## Candidate search for a given defect formation energy among point defects in crystals that contain hafnium

Which of 11 point defects in crystals that contain hafnium has a defect formation energy of 3.70 eV, within 0.30 eV? The defect formation energy is calculated with r2SCAN+rVV10 in the unnamed plane-wave code for one candidate at a time. Outward shift of the neighbours from earlier calculations, by candidate:

<table>
<tr><th>candidate</th><th>crystal structure</th><th>defect</th><th>mean outward shift of neighbours (Å)</th></tr>
<tr><td>Zr2HfTiO8</td><td>I-42m</td><td>Ti-on-Zr antisite, cell of 48 atoms</td><td>−0.17</td></tr>
<tr><td>ZrHf3C4</td><td>Pmmm</td><td>Hf vacancy (site 1 of 2), cell of 31 atoms</td><td>0.11</td></tr>
<tr><td>HfSn2SeS5</td><td>P3m1</td><td>S-on-Se antisite, cell of 36 atoms</td><td>−0.02</td></tr>
<tr><td>ZrHfTi2W8</td><td>P3m1</td><td>W-on-Ti antisite (next to 3 Ti, 12 W and 1 Zr), cell of 36 atoms</td><td>0.00</td></tr>
<tr><td>ZrHfO4</td><td>I4_1/a</td><td>Hf vacancy, cell of 23 atoms</td><td>0.04</td></tr>
<tr><td>HfPtSn2S8</td><td>P3m1</td><td>Sn-on-S antisite (site 7 of 8), cell of 36 atoms</td><td>0.09</td></tr>
<tr><td>ZrHf2Si4SnO16</td><td>Immm</td><td>O vacancy (site 2 of 5), cell of 23 atoms</td><td>0.15</td></tr>
<tr><td>Hf3WSe8</td><td>Pmm2</td><td>W-on-Hf antisite (site 3 of 3), cell of 24 atoms</td><td>−0.10</td></tr>
<tr><td>Hf3ZnN</td><td>Cmcm</td><td>Hf vacancy (14-fold site), cell of 29 atoms</td><td>0.05</td></tr>
<tr><td>Hf2TaNbC4</td><td>C2/m</td><td>Hf vacancy (site 3 of 3), cell of 31 atoms</td><td>0.06</td></tr>
<tr><td>Hf5NbC6</td><td>P-3m1</td><td>C vacancy (site 1 of 3), cell of 47 atoms</td><td>0.07</td></tr>
</table>

The choice relies on earlier results for point defects in crystals that contain hafnium: where the outward shift of the neighbours is larger, the defect formation energy is mostly higher.

Candidate 1, the Ti-on-Zr antisite in Zr2HfTiO8: defect formation energy 1.52 eV. Below target. The W-on-Hf antisite in Hf3WSe8, whose outward shift of the neighbours is larger at −0.10 Å, gives 3.21 eV. The value is too low. The S-on-Se antisite in HfSn2SeS5, with a larger outward shift of the neighbours of −0.02 Å, comes next and gives −0.33 eV. For the S-on-Se antisite in HfSn2SeS5 the result moved the wrong way. This shows that outward shift of the neighbours alone does not determine the outcome. The search continues. Since the result is below the target, we turn to a crystal with a larger outward shift of the neighbours, namely the Hf vacancy in Hf3ZnN (0.05 Å). It gives 3.80 eV. This is the crystal that was sought. The search ends.